The aim is to find the pressure at which the mean nearest-neighbour distance of TiTaRu2 (P4/mmm) equals 2.676 Å to within 0.002 Å. I use PBE calculations carried out with VASP 6.6.1. Only the settings 0, 2, 4 and 8 GPa could be computed, so the answer has to be chosen from among them.

The initial run at 0 GPa gives a value of 2.692 Å. At this point my result was too high. It is known that pressure usually brings the atoms closer together, so the next setting I chose was 4 GPa, and it yielded 2.676 Å. This matches the target of 2.676 Å within the tolerance, so I stopped the search after two runs.